Here the search runs over 11 crystals of space group P2_1/c, seeking a formation energy of −1.911 eV/atom within 0.100 eV/atom. We compute one candidate at a time, with r2SCAN in the unnamed plane-wave code.

The volume per atom of each candidate is known from earlier calculations and is listed below.

| candidate | volume per atom (Å³) |
|---|---|
| CaMgO4 | 11.1 |
| HgP4 | 21.7 |
| Na2CuF4 | 12.0 |
| RuPSe | 16.4 |
| AuO | 14.8 |
| ZnP4 | 18.4 |
| TaIrO4 | 10.3 |
| Na2PdF4 | 13.6 |
| ZrO2 | 11.8 |
| BaSnS2 | 29.7 |
| Ca2SiO4 | 13.5 |

In earlier results for crystals of space group P2_1/c, candidates with a larger volume per atom have mostly had a higher formation energy, which points the search in a useful direction.

We start with AuO, whose formation energy comes out as −0.110 eV/atom. That is too high, so next we take a crystal with a smaller volume per atom: TaIrO4, whose volume per atom is 10.3 Å³. It gives −1.940 eV/atom. Since the result lies within the tolerance, this is the crystal sought and no further candidates need checking.